We determine the share of Se replaced by S at which PbSe (single layer) has a lattice parameter a of 4.29 Å. The tolerance is 0.01 Å. Calculations use PBEsol as implemented in VASP. Calculations are available only at 0, 25, 50, 75 and 100 %.

Our first run uses 75 % and returns 4.22 Å. The result lies below the target. A second run at 25 % is needed to find the direction. It yields 4.29 Å. With this result inside the tolerance, the search stops.